## Selection among crystals that contain germanium by formation energy

Among 12 crystals that contain germanium, one with a formation energy of -0.48 eV/atom is sought. The tolerance is 0.10 eV/atom. Calculations run one by one with CP2K 2026.2 and PBEsol.

The following table shows the volume per atom for each candidate. The values come from earlier calculations.

```
candidate	volume per atom (Å³)
CaGeS2 (R-3m)	21.3
CoNiGeS4 (Cm)	16.5
Si3Ge5SnPb (P1)	25.2
Si5GeN8 (R-3m)	8.7
SrCaGe2O6 (Pmma)	11.1
HfTiGe2O8 (P-1)	10.6
ScInGeO (R-3m)	18.6
Ti8Si5Ge3 (Pm)	15.3
Mg2GeSnSe6 (R3)	24.2
SiGe4Sn2Pb (Pm)	28.5
Ge3Pb (Cm)	28.1
HfTa3Si2Ge2 (Pm)	16.3
```

The choice of candidate follows a rule for crystals that contain germanium. In earlier results, a larger volume per atom mostly came with a higher formation energy.

The search starts with Ti8Si5Ge3. The result is -0.62 eV/atom. A result that is too low calls for a larger volume per atom. The candidate CoNiGeS4 has 16.5 Å³. It yields -0.43 eV/atom. With -0.43 eV/atom, CoNiGeS4 lies within the tolerance. The search is complete after two runs.